### PtTe2 (CdI2 type): finding the right thickness of a film with (10-10) faces for a target surface energy

This search looks for the thickness of a film with (10-10) faces that brings the surface energy of PtTe2 (CdI2 type) to 0.501 J/m² (tolerance 0.006 J/m²). Calculations use PBE in GPAW. The available settings are limited to 3.5, 7, 10.5 and 14 Å, and the answer must be sought among these.

First run at 14 Å: 0.518 J/m². Since the first run already used an extreme setting and its value was too high, the search can only move one way. 10.5 Å is next and gives 0.504 J/m². 10.5 Å does it, with 0.504 J/m². That is two runs in total.